To find a band gap of 0.8 eV within 0.1 eV among 10 crystals that contain sulfur, we calculated the candidates one at a time with PBE in GPAW. The crystal structures were relaxed with r2SCAN before these calculations. The candidates and their known values of mean atomic mass are listed below.

| candidate | structure | mean atomic mass (u) |
|---|---|---|
| ZnBe5Cd3Hg3S12 | P31m | 59.76 |
| TiP2S6 | Fdd2 | 33.58 |
| Mg2ZnCdSe2S2 | Cm | 56.06 |
| ZnS | zinc blende | 48.72 |
| Cd4Se3S | P-43m | 89.83 |
| Mg3ZnSe3S | Cm | 50.91 |
| HfMoS4 | Cmmm | 67.11 |
| GaCdS2Cl | P2/m | 56.34 |
| ZrP2S6 | Fdd2 | 38.39 |
| Cd4TeSe2S | Cm | 95.91 |

The choice is guided by earlier results for crystals that contain sulfur, where the band gap is mostly smaller when the mean atomic mass is higher.

We start with Cd4Se3S, which gives 0.6 eV.

The result is below the target, so the next candidate should have a lower mean atomic mass. HfMoS4, with 67.11 u, comes out at 0.0 eV.

With HfMoS4, the result moved away from the target instead of toward it. The mean atomic mass isn't all that counts, so we go on with the search. Since that is too low, we pick ZnS, whose mean atomic mass is lower at 48.72 u. Its result is 2.2 eV.

A linear estimate from the last two results points to a mean atomic mass of about 60.42 u. The closest remaining candidate is ZnBe5Cd3Hg3S12, at 59.76 u, and it gives 0.8 eV.

So this is the crystal we were looking for.